Which share of Ag replaced by Na brings the refractive index at 589 nm of AlAg2BS4 (I-4) to 2.41, within 0.02? The answer is sought with PBEsol (shifted to the HSE06 gap) in VASP 6.6.1. Calculations are available only at the following settings: 0, 25, 50, 75 and 100 %.

A first calculation at 25 % yields 2.51. This is too high, and one run does not show which way to go. A second run at 0 % gives 2.61.

The linear estimate from the last two runs is about 50 %. We take 50 %, the nearest setting available, and obtain 2.40. With this value inside the tolerance, no further runs are needed.